At which pressure does the mean nearest-neighbour distance of Al4C3 (R-3m) reach 1.934 Å, to within 0.003 Å? Calculations with PBEsol in VASP can answer that. The calculations can only be run at a fixed set of settings: 0, 5, 10, 15 and 20 GPa.

Starting at 0 GPa, the calculation gives 1.966 Å. It is well established that pressure usually brings the atoms closer together. Given that the current value is too high, 5 GPa is the natural next choice, and it yields 1.948 Å.

A straight line through the last two runs reaches the target at about 8.9 GPa. The nearest available setting is 10 GPa, which gives 1.932 Å. That meets the target within the tolerance, so no further runs are needed.